## Matching a prescribed minimum direct gap within crystals of space group Cm

Among 15 crystals of space group Cm, one with a minimum direct gap of 4.41 eV within 0.20 eV is sought. Candidates are calculated one after another using HSE06 in VASP. The crystal structures were relaxed beforehand with PBEsol. The following table gives the known mean atomic mass of every candidate.

```
candidate,mean atomic mass (u)
ScAl2GaN4,28.1
Y2HfGeO7,49.2
CdHg2Te3,149.4
Mg2ZnCdTe4,92.1
ZrTi2Pb3O9,63.5
Ga3In3As4P2,76.3
AlGaIn4P6,61.8
YAl4GaN6,29.2
CdHg2S3,101.6
ZnSiO3,28.3
Mg2ZnPbTe4,103.9
Li2HgSiTeSe3,75.9
ScAl4GaN6,25.6
AlIn5N6,57.1
Ge5Te2Se2S,80.8
```

For crystals of space group Cm, previous results show a smaller minimum direct gap in most cases where the mean atomic mass is higher. This relation directs the search.

For the first candidate, AlIn5N6, the calculation gives 1.20 eV.

Since the result is too low, ScAl4GaN6 is chosen next for its lower mean atomic mass (25.6 u). Its calculation yields 4.81 eV.

By a linear estimate, the target corresponds to a mean atomic mass of about 29.1 u. YAl4GaN6, whose mean atomic mass of 29.2 u is nearest among the remaining candidates, yields 4.28 eV.

The calculation for YAl4GaN6 gives 4.28 eV, which meets the target of 4.41 eV. The search required three runs.